The question is which share of Ge replaced by Sn gives GeSe2 (I-42d) a density of 4.823 g/cm³, to within 0.020 g/cm³, and it is answered by PBEsol calculations in VASP. Here the available settings are 0, 25, 50, 75 and 100 %, and results exist for no others.

At 0 %, the first run gives a value of 4.750 g/cm³. We started at one end of the available settings, and the value there is too low. Only the settings on the opposite side can help, so the next run uses 50 % and yields 4.898 g/cm³. Taking the last two runs as points on a straight line puts the target at roughly 25 %. Running at 25 %, as near to that as the settings allow, gives 4.815 g/cm³. This meets the target of 4.823 g/cm³ within the tolerance, which ends the search.

Each run mentioned above appears once in the table that follows, in the order it was done.

| share replaced (%) | density (g/cm³) |
|---|---|
| 0 | 4.750 |
| 50 | 4.898 |
| 25 | 4.815 |